# Matching a target Debye temperature within crystals of space group Pc

We screened 11 crystals of space group Pc for a Debye temperature of 213 K, within 20 K, by calculating one candidate at a time with MACE-MPA-0 in MACE 0.3.16.

The following table lists the candidates together with their volume per atom, taken from earlier calculations.

\begin{tabular}{lr}
\hline
candidate & volume per atom (Å³) \\
\hline
PdPtSiGe & 15.773 \\
TaNbP2 & 15.495 \\
Y3InO6 & 14.055 \\
BeAg2SiO4 & 11.632 \\
Cd2GeSnAsP3 & 25.821 \\
InAgTeSe & 32.124 \\
Si3Ge3Sn2 & 25.056 \\
ZnCdSiGeO6 & 9.672 \\
Mg2SiGeN4 & 11.518 \\
Li2GeSnN2O2 & 12.500 \\
HfTiSe4 & 21.813 \\
\hline
\end{tabular}

Candidates were chosen according to earlier findings for crystals of space group Pc, in which a larger volume per atom mostly accompanied a lower Debye temperature.

The calculation for Mg2SiGeN4, the first candidate, yielded 732 K. The value lay above the target, and the search moved to a larger volume per atom. The candidate InAgTeSe, with a volume per atom of 32.124 Å³, gave 153 K. To raise the result, we selected Cd2GeSnAsP3, whose volume per atom of 25.821 Å³ was smaller, and obtained 222 K. This value fell within the tolerance, so the crystal was accepted and the search was concluded.